Which of 15 crystals that contain silver has an elastic constant C12 of 220.9 GPa, within 7.0 GPa? To answer this, PET-OMAD-S calculations in UPET 0.3.1 were run for one candidate at a time.

Each candidate's formation energy, as obtained in earlier calculations, is given in the following table.

```
candidate     structure  formation energy (eV/atom)
Al2CuAg           P-6m2                     −0.0962
CuAgRu             I4mm                      0.3818
MgAgAuSn          F-43m                     −0.2283
LaAg2       cubic Laves                     −0.2676
CuAg3Ru4           R-3m                      0.5235
AgPtRh3             R3m                      0.0959
MgInAg2         Heusler                     −0.1779
CuAgSn           I4/mmm                      0.0154
GaAgSiSe4           I-4                     −0.4179
AgAuSn              R3m                      0.0469
AgPt3        Cu3Au type                      0.0291
Cs2AgSbI6        P4/mmm                     −0.9209
ScInAg2         Heusler                     −0.3593
MgAg               R-3m                     −0.1114
Rb2AgBiBr6       P4/mmm                     −1.1457
```

Among crystals that contain silver, a higher formation energy had mostly gone with a higher elastic constant C12 in earlier results. The search used this as a guide, within crystals that contain silver only.

1. The search began with CuAgRu, which gave 157.7 GPa.
2. Below target, so the search moved to a higher formation energy: CuAg3Ru4 (0.5235 eV/atom) gave 216.2 GPa.

This was the crystal sought, and the search for 220.9 GPa ended after two runs.